Target: a lattice parameter a of 4.829 Å for Ti2Si3Ge (C2), within 0.001 Å, reached by adjusting the share of Si replaced by As. Method: PET-OMAD-S, in UPET 0.3.1. The possible settings for a run are limited to 0, 5.56, 8.33 and 16.67 %, so the answer has to be found among these values.

A first calculation at 0 % returns 4.816 Å. The starting setting was the most extreme one available, and the value it produced was too low. It follows that the answer must lie among the settings on one side only. The next step therefore takes 5.56 %, with the result 4.825 Å. From the last two results a linear estimate of 8.0 % follows. The nearest available setting to this is 8.33 %, which gives 4.830 Å. The deviation from the target is now within the tolerance. The search therefore ends after three runs.